Goal: find, among 14 crystals of four elements, a crystal whose Debye temperature is within 30 K of 311 K. The Debye temperature of each candidate is calculated separately with PET-MAD-S 1.6 in UPET 0.3.1. The following table gives the known mean atomic mass of every candidate.

| candidate | structure | mean atomic mass (u) |
|---|---|---|
| Cd2Ge2AsP3 | C2 | 67.2 |
| Nb4P4SeS3 | C2 | 55.9 |
| Al3SbAsP | P3m1 | 51.4 |
| GaCuSeS | P-4 | 61.1 |
| TaNbAsP | Pc | 94.9 |
| Al2GaB3N6 | P31m | 20.0 |
| KSn2AsBr2 | P-6m2 | 85.2 |
| K2ZnSiSe4 | I-4 | 60.9 |
| CaMg2AsN | C2/m | 35.5 |
| YScAlN3 | C2/m | 33.8 |
| ZnCdHgS3 | P3m1 | 79.1 |
| AlIn2SbP2 | P-3m1 | 73.4 |
| Sc2AlGaN4 | R3m | 30.3 |
| NbWSi2Ge2 | C2/m | 79.7 |

Earlier results show a trend for crystals of four elements. Those whose mean atomic mass is higher mostly have a lower Debye temperature, and this guides the selection.

1. Candidate 1, Al3SbAsP, yields 365 K.
2. Too high. Next is Nb4P4SeS3, whose mean atomic mass is higher at 55.9 u. Result: 450 K.
3. The result for Nb4P4SeS3 moved away from the target, against the rule of thumb, so the mean atomic mass is not all that counts. The search continues. Since the value is above the target, the next candidate has a higher mean atomic mass: Cd2Ge2AsP3 at 67.2 u, giving 306 K.

This is the crystal the search was looking for.